Which of the crystals of three elements has the wanted volume per atom

We have 9 crystals of three elements. We want one whose volume per atom is 25.18 Å³, give or take 0.50 Å³. Candidates are calculated one by one with revPBE in the unnamed code. The table below gives the known mean atomic mass of each candidate.

| candidate | structure | mean atomic mass (u) |
|---|---|---|
| PbZrO3 | cubic perovskite | 69.3 |
| Hf3TiN4 | P-6m2 | 79.9 |
| Zr3TiN4 | P4/mmm | 47.2 |
| LuTiO | P4/nmm | 79.6 |
| CsSe2N | R-3m | 76.2 |
| EuCd2P2 | P-3m1 | 87.7 |
| SrCo2P2 | I4/mmm | 53.5 |
| SrVO3 | cubic perovskite | 37.3 |
| TaSbSe | P4/mmm | 127.2 |

We use a rule from earlier results for crystals of three elements. A higher mean atomic mass usually comes with a larger volume per atom. This guides the choice.

Our first choice is Hf3TiN4. The calculation gives 11.43 Å³.

That is too low. So we pick a crystal with a higher mean atomic mass: TaSbSe, whose mean atomic mass is 127.2 u. It gives 25.09 Å³.

This crystal meets the target of 25.18 Å³. The search is complete.